We seek the pressure at which the static permittivity of SiO2 (rutile) reaches 10.46 within 0.07, using calculations with PBE in Quantum ESPRESSO. The accessible settings are limited to 0, 3, 6, 9 and 12 GPa.

The first run, at 0 GPa, gives 11.92. The first run used an extreme setting and gave a value above the target, so only settings on one side remain. The next is 6 GPa, which gives 11.07.

A linear estimate from the last two runs puts the target at about 10.3 GPa. The nearest setting available is 9 GPa, which gives 10.75. From a straight line through the last two results, the target lies at about 11.7 GPa. We run at 12 GPa, the nearest setting available, and obtain 10.48. The target of 10.46 is thus met within tolerance, after four runs.

The following table collects all runs from the preceding description, in the order in which they were made.

```
pressure (GPa)  static relative permittivity
0                                      11.92
6                                      11.07
9                                      10.75
12                                     10.48
```